### Worked exercise: screening crystals of three elements for a given band gap

The exercise asked which of 9 crystals of three elements had a band gap of 3.367 eV, within 0.200 eV. The band gap was calculated with mBJ in VASP, one candidate at a time. All crystal structures had been relaxed beforehand with PBEsol. The mean atomic mass of each candidate was already known and was listed in the table below.

<table>
<tr><th>candidate</th><th>structure</th><th>mean atomic mass (u)</th></tr>
<tr><td>ScAlN2</td><td>I4_1/amd</td><td>25</td></tr>
<tr><td>BiSbSe3</td><td>Cc</td><td>114</td></tr>
<tr><td>BaPbO3</td><td>I4/mcm</td><td>79</td></tr>
<tr><td>K3TaO8</td><td>I-42m</td><td>36</td></tr>
<tr><td>Sn2OF5</td><td>C2/m</td><td>44</td></tr>
<tr><td>SrWO4</td><td>I4_1/a</td><td>56</td></tr>
<tr><td>MgZn3Se4</td><td>Pm</td><td>67</td></tr>
<tr><td>InAlSb2</td><td>P-4m2</td><td>96</td></tr>
<tr><td>Rb2PtCl4</td><td>P4/mmm</td><td>73</td></tr>
</table>

Among crystals of three elements, earlier results showed that the band gap was mostly smaller where the mean atomic mass was higher. The search followed this trend.

Starting with SrWO4, we found a band gap of 5.326 eV.

The last value exceeded the target, so BaPbO3, with its higher mean atomic mass of 79 u, was calculated next, giving 0.300 eV.

Treating the last two results as lying on a straight line suggested a mean atomic mass of about 65 u, so MgZn3Se4, with 67 u, was calculated next, yielding 3.022 eV.

The search was closed after three runs. Based on what had been computed and on the rule that steered the choice of candidates, a mean atomic mass between 56 u and 67 u was expected for the wanted crystal. No untried candidate fell between those bounds. The result nearest to the goal was 3.022 eV, obtained for MgZn3Se4.